The goal is to find, among 11 crystals of two elements, one with a density of 6.14 g/cm³ ± 0.60 g/cm³. Each candidate is calculated with PBE in the unnamed code. The table below lists the known mean atomic mass for every candidate.

| candidate | structure | mean atomic mass (u) |
|---|---|---|
| GdN | NiAs type | 85.6 |
| BeRe2 | Pnnm | 127.1 |
| Ta2N | P-31m | 125.3 |
| Li3H | Cu3Au type | 5.5 |
| Mg2S3 | R-3m | 29.0 |
| KF | rock salt | 29.0 |
| Sc7As | P4/mmm | 48.7 |
| GaSb | NiAs type | 95.7 |
| IrRu4 | P6_3/mmc | 119.3 |
| Mg3H8 | P-6m2 | 7.4 |
| TlBr3 | Cmmm | 111.0 |

Among crystals of two elements, a higher mean atomic mass has mostly gone with a higher density in earlier results. The search uses this to pick candidates. For Mg3H8, the first candidate, the calculated density is 1.17 g/cm³. That is too low, so a crystal with a higher mean atomic mass comes next: Mg2S3, with a mean atomic mass of 29.0 u. It gives 2.45 g/cm³. From a linear estimate, the target lies at a mean atomic mass of about 91.3 u. Among the candidates left, GaSb is closest with 95.7 u, giving 6.48 g/cm³. This crystal meets the target of 6.14 g/cm³ within tolerance, so the search stops.